This page records a search among 10 crystals that contain titanium for an elastic constant C11 of 248.9 GPa (tolerance 6.0 GPa). Each candidate was calculated individually with PET-OMat-S as implemented in UPET. The volume per atom of each candidate is known from earlier calculations and is listed in the table below.

| candidate | structure | volume per atom (Å³) |
|---|---|---|
| Ti2Al9W | P4/mmm | 15.64 |
| Ti2V3Ge3 | P6_3/mcm | 15.03 |
| TiFe2PbO6 | R3 | 11.94 |
| Ti3Al2Mo3 | R32 | 15.83 |
| Ti4AlPbC2 | P-6m2 | 14.93 |
| Ti3Mo3SiGe2 | P-62m | 15.58 |
| Ti4AlGeC2 | P-6m2 | 13.72 |
| TiAl3Co3W | P-4m2 | 13.33 |
| Ti2MoCN2 | P3m1 | 9.95 |
| TiNi9Mo2 | R3m | 11.81 |

Earlier results for crystals that contain titanium show that those with a larger volume per atom mostly have a lower elastic constant C11. This tendency guides the choice of the next candidate.

1. Starting with Ti2Al9W, the result is 143.8 GPa.
2. The value lies below the target. TiAl3Co3W, whose volume per atom is smaller at 13.33 Å³, is therefore calculated next and gives 175.3 GPa.
3. The next candidate is TiNi9Mo2, selected for its smaller volume per atom of 11.81 Å³, since the previous value was too low. Its result is 335.7 GPa.
4. The last two results define a straight line. It reaches the target at a volume per atom of about 12.63 Å³. Among those left, TiFe2PbO6 is closest, at 11.94 Å³, and gives 252.6 GPa.

This crystal meets the target within the tolerance and is the one sought.